# Selecting one of the crystals that contain scandium by its effective hole mass

The problem is to find which of 11 crystals that contain scandium has an effective hole mass of 0.585 mₑ, within 0.070 mₑ. The effective hole mass is calculated with PBE in ABINIT 10.8.3, for one candidate at a time.

We begin from the values of minimum direct gap found in earlier calculations, which are given for each candidate in the table.

| candidate | structure | minimum direct gap (eV) |
|---|---|---|
| LuScAl2O6 | P-3m1 | 4.13 |
| Sc2AlIn2N5 | Imm2 | 1.52 |
| Sc5Al3N8 | Pm | 0.49 |
| Rb2ScAgBr6 | Fm-3m | 2.89 |
| LuSc2AlO6 | R3 | 4.47 |
| ScNbO4 | Cmmm | 2.22 |
| ScVSi2O8 | I-4m2 | 1.11 |
| Sc5AlN6 | P31m | 0.77 |
| ScAlGa2N4 | P3m1 | 2.38 |
| ScAl2InO6 | P-3m1 | 3.01 |
| Y2ScInN4 | R-3m | 1.53 |

For crystals that contain scandium, earlier results indicate that the effective hole mass is mostly larger where the minimum direct gap is larger. The choice of candidate is guided accordingly.

1. The first candidate is Sc2AlIn2N5. Its effective hole mass comes out as 0.494 mₑ.
2. This is too low, so a crystal with a larger minimum direct gap is taken next: Y2ScInN4, with a minimum direct gap of 1.53 eV. It gives 0.559 mₑ.

The value is within the tolerance of the target, and this crystal is the one sought.